Searching crystals of space group Cm that contain oxygen for a target minimum direct gap

Among 11 crystals of space group Cm that contain oxygen, one with a minimum direct gap of 1.5 eV (tolerance 0.1 eV) is sought. Each candidate is calculated in turn with AM05 in SIESTA. From earlier calculations, the candidates have the following mean nearest-neighbour distances.

| candidate | mean nearest-neighbour distance (Å) |
|---|---|
| HfSi2GeO8 | 1.815 |
| BaSrTi2O6 | 2.056 |
| Mg2SiSnO6 | 1.850 |
| HfGeSn2O8 | 2.000 |
| Zr2HfGeO8 | 1.992 |
| KLaC2O6 | 1.552 |
| MgZnO2 | 1.980 |
| Mg2TiSiO6 | 1.784 |
| Zn5CdO6 | 1.983 |
| MgCd4O5 | 2.119 |
| HfNb2GeO8 | 1.943 |

The choice is guided by earlier results for crystals of space group Cm that contain oxygen: a larger mean nearest-neighbour distance mostly means a smaller minimum direct gap.

The first candidate is Zn5CdO6, with a minimum direct gap of 0.6 eV.

Too low, hence Mg2SiSnO6, with mean nearest-neighbour distance 1.850 Å, which is smaller. It gives 2.1 eV.

By a straight line through the last two results, the target lies at a mean nearest-neighbour distance of about 1.903 Å, so HfNb2GeO8 (1.943 Å) is next: 1.5 eV.

This matches 1.5 eV within the tolerance, so this crystal is the one looked for.